Search over biaxial strain in the (0001) plane for a set mean nearest-neighbour distance in W3MoS8 (R3m)

For W3MoS8 (R3m), at which biaxial strain in the (0001) plane does the mean nearest-neighbour distance come to 2.400 Å within 0.001 Å? This is settled by PBE+D3(BJ) calculations in GPAW 26.7.0. The set-up allows -2.25, -1.5, -0.75 and 0 % only, so any answer has to come from one of these.

At 0 % the calculation returns 2.405 Å. Current result too high. Physically, stretching a crystal usually moves its atoms apart. That points towards −1.5 %, which returns 2.396 Å. On a straight line through the last two results, the target would lie at about −0.83 %. The nearest setting to hand is −0.75 %. It gives 2.400 Å. With 2.400 Å at −0.75 %, the target of 2.400 Å is met, and the search ends after three runs.